The candidates are 13 crystals of three elements. The goal is a minimum optical phonon frequency of 43 cm⁻¹, within 6 cm⁻¹. We calculate the minimum optical phonon frequency of one candidate after another, with SevenNet-0+D3(BJ) in SevenNet. The bulk modulus of every candidate is known from earlier calculations. Here they are.

\begin{tabular}{lr}
\hline
candidate & bulk modulus (GPa) \\
\hline
Bi2TeSe (P3m1) & 44.77 \\
Hf2SnS6 (C2/m) & 41.23 \\
MgNb2O6 (P2/c) & 90.69 \\
Sc3Al2N5 (C2/m) & 271.19 \\
LiInO2 (P4\_12\_12) & 67.23 \\
HfSi5N8 (F-43m) & 318.33 \\
Bi3As5O12 (P1) & 20.98 \\
ZrHf3Se8 (P-42m) & 105.62 \\
SiGe5N8 (F-43m) & 259.92 \\
YAlO3 (Imma) & 191.07 \\
YScN2 (P4/mmm) & 196.38 \\
Bi3AsO7 (P-1) & 93.44 \\
W4Te3Se5 (Cm) & 56.61 \\
\hline
\end{tabular}

Among crystals of three elements, earlier results link bulk modulus and minimum optical phonon frequency. A higher bulk modulus mostly means a higher minimum optical phonon frequency. We pick candidates on that basis.

The first candidate is Sc3Al2N5. Its minimum optical phonon frequency comes out as 83 cm⁻¹.

This is too high, so we need a lower bulk modulus. YScN2 has 196.38 GPa. Its result is 190 cm⁻¹.

The result for YScN2 moved away from the target. This goes against the rule of thumb. So the bulk modulus is not all that counts. The search goes on. We are above the target, so we look for a lower bulk modulus. The choice falls on Bi3As5O12, with 20.98 GPa, which gives 18 cm⁻¹.

A straight line through the last two results puts the target at a bulk modulus of about 46.47 GPa. Of those left, Bi2TeSe comes nearest, with 44.77 GPa. It gives 18 cm⁻¹.

This is too low, so we need a higher bulk modulus. MgNb2O6 has 90.69 GPa. Its result is 61 cm⁻¹.

From the last two results, a straight line points to a bulk modulus near 71.47 GPa. LiInO2 is nearest among the rest, at 67.23 GPa. It gives 42 cm⁻¹.

So this is the crystal we wanted. It meets 43 cm⁻¹.